Using PET-OMat-S in UPET, I searched 10 crystals that contain tungsten for a bulk modulus of 211.73 GPa, within 8.00 GPa, one calculation at a time. I started from earlier calculations, which provide the volume per atom of every candidate, as listed below.

| candidate | volume per atom (Å³) |
|---|---|
| VWSi (I4mm) | 14.1 |
| Ta2WMo3C6 (Cm) | 10.8 |
| Ta2W3MoC6 (Cm) | 10.8 |
| Al5RhW2 (P4/mmm) | 15.1 |
| Zr2VW3Si3 (Amm2) | 16.1 |
| WP2O8 (Pnnm) | 14.1 |
| WMo5N6 (C2/m) | 10.1 |
| TiTaAl9W (Fmm2) | 15.6 |
| Ta2W2Si7Ge (Imm2) | 14.4 |
| WSiGe (Cmcm) | 14.5 |

In earlier results for crystals that contain tungsten, a larger volume per atom is mostly paired with a lower bulk modulus. I used that pattern to decide which candidate to try.

1. The search opens with Ta2W2Si7Ge, whose bulk modulus turns out to be 186.69 GPa.
2. The result is below the target, so I picked VWSi, whose volume per atom is smaller at 14.1 Å³. It gives 215.90 GPa.

The search ends with VWSi, which gives 215.90 GPa, after two runs.